Which biaxial strain in the (11-20) plane gives the wanted mean nearest-neighbour distance for BP (wurtzite)

At which biaxial strain in the (11-20) plane does the mean nearest-neighbour distance of BP (wurtzite) equal 1.957 Å, within 0.001 Å? Calculations with PBEsol in Quantum ESPRESSO settle it. Settings are fixed in advance. They are 0, +0.8, +1.6 and +2.4 %, and runs are possible at these only.

A first calculation at 0 % gives 1.952 Å. The value so far is too low. It is known that stretching a crystal usually moves its atoms apart. The next setting is therefore +1.6 %. It gives 1.963 Å. A linear estimate from the last two runs points to about +0.73 %. The closest setting that can be used is +0.8 %. The result there is 1.958 Å. That is close enough to 1.957 Å. No further runs are needed.